At what pressure is the band gap of SiS2 (Ibam) equal to 2.19 eV, within 0.06 eV? We answer with PBEsol runs in the unnamed plane-wave code. Runs are possible only at 0, 0.9, 2.1, 4.5, 9 and 15 GPa.

Run 1, at 0 GPa, gives 2.80 eV. Since the first run sat at the end of the range and came out too high, the search can move in one direction only. Step: 2.1 GPa, giving 2.37 eV.

The last step pointed the right way but stopped short. At 4.5 GPa, further on, the result is 2.20 eV. This lies within the tolerance, so the search ends after three runs.

The table below collects each run in turn, from first to last.

| pressure (GPa) | band gap (eV) |
|---|---|
| 0 | 2.80 |
| 2.1 | 2.37 |
| 4.5 | 2.20 |